# Finding the biaxial strain in the (100) plane that gives ZrTi3O8 (C222) a chosen mean nearest-neighbour distance

For ZrTi3O8 (C222), the question is at which biaxial strain in the (100) plane the mean nearest-neighbour distance reaches 1.939 Å, within 0.001 Å. Calculations with PBEsol in VASP answer it one run at a time. It helps to keep in mind that the calculations cover just -2.4, -1.2, 0, +1.2 and +2.4 %, and nothing beyond these settings.

Starting at -1.2 %, the calculation returns 1.937 Å. The value so far is too low. Since stretching a crystal usually moves its atoms apart, the next setting to try is +1.2 %, on the side this points to. It gives 1.941 Å.

Following a straight line through the latest two runs leads to roughly 0.0 %. At 0 %, the closest setting, the value is 1.939 Å. That result lies within the tolerance, and the search ends here, after three runs.